### Finding the biaxial strain in the (010) plane that gives FeP (Pnma) a chosen mean nearest-neighbour distance

The biaxial strain in the (010) plane is adjusted until the mean nearest-neighbour distance of FeP (Pnma) lies within 0.001 Å of 2.243 Å. Each run uses SevenNet-l3i5 as implemented in SevenNet. Each calculation must use one of the settings 0, +1, +2 and +3 %. Settings outside this list are not available.

Starting at 0 %, the calculation returns 2.227 Å.
The value obtained so far was too low. It is known that stretching a crystal usually moves its atoms apart. The next run therefore used +2 %, on the side this points to. It gave 2.251 Å.
The last two runs suggest, by a linear estimate, a setting of about +1.3 %. The closest available one is +1 %. It gives 2.243 Å.
At +1 %, the value 2.243 Å lies within the tolerance. The search ends after three runs.

All runs are collected in the following table. They appear in the order in which they were carried out.

| strain (%) | mean nearest-neighbour distance (Å) |
|---|---|
| 0 | 2.227 |
| 2 | 2.251 |
| 1 | 2.243 |